Finding a target density among crystals that contain phosphorus

Using SevenNet with SevenNet-0, candidates from 13 crystals that contain phosphorus are calculated one by one until one has a density of 3.5 g/cm³ within 0.1 g/cm³. The table below lists the mean atomic mass of each candidate, which is already known.

| candidate | mean atomic mass (u) |
|---|---|
| Al5As3P2 (R3m) | 42.16 |
| AgGe2BiP4 (I-4) | 73.25 |
| AlGaInP3 (P3m1) | 50.74 |
| Al2In3P5 (Imm2) | 55.33 |
| AlBiAsP (Pmm2) | 85.46 |
| AlIn3BP5 (Cm) | 53.71 |
| BPO4 (P3_121) | 17.63 |
| Ru2AsP (Pmn2_1) | 77.01 |
| Al3AsP2 (P3m1) | 36.30 |
| AlIn2AsP2 (P3m1) | 65.58 |
| Sr3BPO3 (P6_3/mmc) | 44.08 |
| Ga2In2As3P (Cm) | 78.10 |
| Ga2SbP (P3m1) | 73.05 |

Earlier results for crystals that contain phosphorus show that those with a higher mean atomic mass mostly have a higher density. This guides the choice. For AlIn3BP5, the first candidate, the density is 4.1 g/cm³. Since the result exceeds the target, Sr3BPO3 follows, with a lower mean atomic mass of 44.08 u, and yields 3.7 g/cm³. Drawing a straight line through the last two points suggests a mean atomic mass of roughly 39.26 u, so Al5As3P2 (42.16 u) is next. It gives 3.1 g/cm³. After three runs, the search ends with no crystal found. The rule behind the search, together with the results obtained, places the wanted mean atomic mass between 42.16 u and 44.08 u. None of the remaining untried candidates lies there. Closest: Sr3BPO3, with 3.7 g/cm³.